## Search for a given maximum zone-centre phonon frequency without LO shift among crystals that contain tungsten

The search looked for a maximum zone-centre phonon frequency without LO shift of 634.90 cm⁻¹, within 20.00 cm⁻¹, among 10 crystals that contain tungsten. Each candidate was calculated in turn in the unnamed plane-wave code at the LDA level. Values of volume per atom from earlier calculations were available for all candidates and are given below.

| candidate | volume per atom (Å³) |
|---|---|
| ZrWSiN (R3m) | 13.7 |
| WC (WC type) | 10.1 |
| HfWC2 (R-3m) | 10.9 |
| Ta2W (P-3m1) | 16.5 |
| Ta2WN3 (R32) | 10.2 |
| Ru2W (P-3m1) | 14.2 |
| Ta2W (CdI2 type) | 16.5 |
| WMo2C3 (P-6m2) | 10.0 |
| WSiGe2O8 (C2/m) | 9.3 |
| WMo2 (CdI2 type) | 15.2 |

For crystals that contain tungsten, earlier results indicated that the maximum zone-centre phonon frequency without LO shift was mostly lower where the volume per atom was larger. This rule guided the search. Ta2WN3 was calculated first. Its maximum zone-centre phonon frequency without LO shift was 587.94 cm⁻¹. To raise the value, WMo2C3 was calculated next, its volume per atom being 10.0 Å³ and thus smaller. The result was 735.20 cm⁻¹. Since the value exceeded the target, the next candidate was WC, with a larger volume per atom of 10.1 Å³. Its result was 630.91 cm⁻¹. As this crystal met the target of 634.90 cm⁻¹, it was taken as the result of the search.